A crystal with a set longitudinal speed of sound, chosen from crystals of two elements

One candidate at a time, MACE-MPA-0 calculations in MACE give the longitudinal speed of sound of 13 crystals of two elements, with the aim of reaching 3.1 km/s within 0.1 km/s.

Earlier calculations provide the mean nearest-neighbour distance for every candidate, as listed in the table.

| candidate | structure | mean nearest-neighbour distance (Å) |
|---|---|---|
| NiTe | NiAs type | 2.6769 |
| PtAs2 | Pa-3 | 2.4708 |
| Co4Ni3 | I4/mmm | 2.4774 |
| MnCu3 | Pmmm | 2.5808 |
| In2Ni | I4/mcm | 2.7364 |
| MgSe | wurtzite | 2.5993 |
| Ni2Au | Immm | 2.5415 |
| MgCd | P4/mmm | 3.0816 |
| Ir3Si | Cu3Au type | 2.7062 |
| NiSi | P2_13 | 2.3542 |
| TaCu2 | P6/mmm | 2.5248 |
| CoMo2 | Fmmm | 2.5516 |
| SiC | zinc blende | 1.8994 |

Since earlier results for crystals of two elements show that those with a larger mean nearest-neighbour distance mostly have a lower longitudinal speed of sound, the mean nearest-neighbour distance of each candidate offered a guide to where its longitudinal speed of sound would lie.

The first candidate is CoMo2, and its longitudinal speed of sound comes out as 5.7 km/s.

This is too high, so a crystal with a larger mean nearest-neighbour distance is next: In2Ni, whose mean nearest-neighbour distance is 2.7364 Å. It gives 3.7 km/s.

With the value too high, a candidate with a larger mean nearest-neighbour distance follows. MgCd, whose mean nearest-neighbour distance is 3.0816 Å, gives 3.1 km/s.

With this, the search has found the crystal it was looking for after three runs.